## Films with (11-20) faces: which one has the wanted ionisation energy

Which of 16 films with (11-20) faces has an ionisation energy of 6.536 eV, within 0.100 eV? Candidates are calculated one at a time with PBE using CP2K. The crystal structures were relaxed with LDA before these calculations.

Earlier calculations give the band gap for every candidate. They are listed here.

| candidate | crystal structure | film | band gap (eV) |
|---|---|---|---|
| Li5Br2Cl3(11-20) | R-3m | 5.4 Å | 4.2 |
| Ga5AsP2N2(11-20) | R3m | 5.4 Å | 0.7 |
| GaInSbAs(11-20) | R3m | 4.3 Å | 1.4 |
| CaZn2Sb2(11-20) | P-3m1 | 8.7 Å | 0.7 |
| NaCNO(11-20) | R3m | 3.5 Å | 5.0 |
| MgZn2O3(11-20) | P3m1 | 8.0 Å | 1.8 |
| Al2InBSb4(11-20) | R3m | 10.5 Å | 0.3 |
| Si2GeC(11-20) | P3m1 | 6.8 Å | 0.2 |
| ZnCdTeSe(11-20) | R3m | 10.5 Å | 1.3 |
| Ga2In2As3P(11-20) | R3m | 10.2 Å | 0.8 |
| Na2YSbF8(11-20) | – | 8 Å, Sb at the surface | 4.8 |
| GaInAsN(11-20) | R3m | 7.4 Å | 0.6 |
| CdHgTeS(11-20) | P3m1 | 4.3 Å | 1.9 |
| LuScO3(11-20) | P3m1 | 5.1 Å | 2.6 |
| Al2CO(11-20) | P-6m2 | 6.9 Å | 2.7 |
| Al2Ga3As2P3(11-20) | R3m | 7.8 Å | 1.2 |

For films with (11-20) faces, earlier data link band gap and ionisation energy. A larger band gap mostly comes with a higher ionisation energy. The search follows this link.

For Ga2In2As3P(11-20), the first candidate, the ionisation energy is 4.917 eV. The last result is too low. A larger band gap should help, so Li5Br2Cl3(11-20) (4.2 eV) is calculated. It gives 6.141 eV. The result is below the target. The next candidate should have a larger band gap. That is NaCNO(11-20), at 5.0 eV, which gives 6.603 eV. The result is within the tolerance of the target. This crystal is the answer, found after three runs.